### Selecting among crystals that contain potassium by maximum zone-centre phonon frequency without LO shift

The search covers 12 crystals that contain potassium for a maximum zone-centre phonon frequency without LO shift of 261.58 cm⁻¹ ± 20.00 cm⁻¹. Each candidate is calculated separately with PET-OMAD-S in UPET. Earlier calculations give the mean nearest-neighbour distance for each candidate:

```
candidate	mean nearest-neighbour distance (Å)
K3Sb2Cl9 (P321)	2.71
KBiS2 (R-3m)	2.92
K2Se (antifluorite)	3.30
KLaSn2Te6 (P4/mmm)	3.12
KNaAl2Te4 (I422)	2.84
K2GeAs2 (Ibam)	2.82
KSbO3 (R-3)	2.13
KYNiO3 (Imm2)	2.03
K2PdC2 (P-3m1)	2.10
K2S3 (Pnma)	2.51
K2IBr (P4/mmm)	3.40
KBiO3 (cubic perovskite)	2.28
```

The choice is guided by earlier results for crystals that contain potassium: where the mean nearest-neighbour distance is larger, the maximum zone-centre phonon frequency without LO shift is mostly lower.

1. KLaSn2Te6 is calculated first and gives 141.46 cm⁻¹.
2. KNaAl2Te4 follows, chosen for its smaller mean nearest-neighbour distance of 2.84 Å. Result: 331.59 cm⁻¹.
3. Estimating linearly, the target corresponds to a mean nearest-neighbour distance of about 2.94 Å. KBiS2, at 2.92 Å, is run next and gives 246.41 cm⁻¹.

With this result inside the tolerance, this crystal is the answer. The search ends.